For 10 crystals of four elements, the question is which one reaches a bulk modulus of 188.35 GPa within 7.00 GPa. One candidate after another is calculated with PBE, using the unnamed plane-wave code. Values of the formation energy, taken from earlier calculations, are shown for every candidate in the table.

```
candidate   structure  formation energy (eV/atom)
Al6Sb2As3P       P3m1                      −0.156
GeSnPbC          Pmm2                       0.792
TiSi2SnO8        Cmmm                      −2.345
Ag4GeCS6           Cm                      −0.021
Na2CuAgI4       P-42m                      −0.797
YAlGa2N4           Pm                      −0.810
Li2TaPO6           R3                      −2.290
AlBAsN           P3m1                      −0.535
Ti2Pb2SO5        Amm2                      −2.069
LaTi2AuO6      P4/mmm                      −2.558
```

Guided by earlier results for crystals of four elements, in which a higher formation energy mostly came with a lower bulk modulus, the search picks its candidates accordingly.

As a starting point, AlBAsN is calculated, giving a bulk modulus of 144.62 GPa.

Because the last result is too low, YAlGa2N4 is chosen next for its lower formation energy, −0.810 eV/atom. It yields 148.26 GPa.

Too low a result leads to Ti2Pb2SO5, a candidate with a lower formation energy (−2.069 eV/atom). The calculation gives 59.60 GPa.

The result for Ti2Pb2SO5 moved away from the target, against the rule of thumb, so the formation energy is not all that determines the outcome. The search continues. Since the result falls short of the target, the next candidate is LaTi2AuO6, with a lower formation energy of −2.558 eV/atom. Its result is 185.02 GPa.

The result matches the target of 188.35 GPa within the tolerance, so this is the crystal that was looked for.